### Matching a required surface energy among films that contain gallium

The task is to find, among 12 films that contain gallium, one with a surface energy of 1.01 J/m² within 0.03 J/m². Candidates are calculated one by one with PBEsol in Quantum ESPRESSO. The following table lists the mean nearest-neighbour distance for every candidate, taken from earlier calculations.

| candidate | crystal structure | film | mean nearest-neighbour distance (Å) |
|---|---|---|---|
| Al2GaInO6(10-10) | P-3m1 | 8.2 Å | 1.8820 |
| GaIn2AsP2(11-20) | P3m1 | 6.2 Å | 2.4605 |
| Ga3As2P(10-10) | P6_3mc | 3.4 Å | 2.3532 |
| GaAuO3(010) | Cc | 6.3 Å | 1.8826 |
| MgScGaO4(11-20) | R3m | 8.2 Å | 1.9340 |
| AlGaIn2P4(010) | Cm | 8.0 Å | 2.3802 |
| GaTlAsP(11-20) | P3m1 | 10.2 Å | 2.4496 |
| GaNi2Sb(100) | Pmn2_1 | 5.5 Å | 2.3978 |
| ScGa2InO6(10-10) | P-3m1 | 11.5 Å | 1.9608 |
| Li2GaPTe(110) | P4/mmm | 5.0 Å | 2.5289 |
| GaInAs2(100) | Pmn2_1 | 4.2 Å | 2.4573 |
| Ga3In2P5(11-20) | R3m | 7.9 Å | 2.3881 |

The search is guided by a trend seen in earlier results for films that contain gallium: where the mean nearest-neighbour distance is larger, the surface energy is mostly lower.

For the first candidate, GaIn2AsP2(11-20), the surface energy comes out as 0.66 J/m².

The value is too low. With a smaller mean nearest-neighbour distance of 2.3532 Å, Ga3As2P(10-10) is next and gives 0.53 J/m².

This goes against the rule of thumb: the value for Ga3As2P(10-10) lies further from the target. Other factors besides the mean nearest-neighbour distance play a part. Since the value lies below the target, ScGa2InO6(10-10) is chosen next for its smaller mean nearest-neighbour distance of 1.9608 Å. It yields 1.03 J/m².

This is the crystal that was looked for, and the search stops here.